Finding the thickness of a film with (11-20) faces that gives MgCdTe2 (P3m1) a prescribed band gap

At what thickness of a film with (11-20) faces does the band gap of MgCdTe2 (P3m1) come to 2.38 eV? A result within 0.03 eV is accepted, and each run is made with r2SCAN in the unnamed plane-wave code. Only a limited set of settings is available for the calculations, namely 4.6, 6.9, 9.1 and 11.4 Å.

First, the calculation is carried out at 4.6 Å. The result is 3.07 eV. A result that is too high was obtained at the extreme setting used first. Hence only the settings on the remaining side need be considered. With 9.1 Å, the value 2.55 eV is found.

The change was in the right direction but too small. A run at 11.4 Å, further along, yields 2.40 eV. Since this lies within the tolerance, no further run is needed.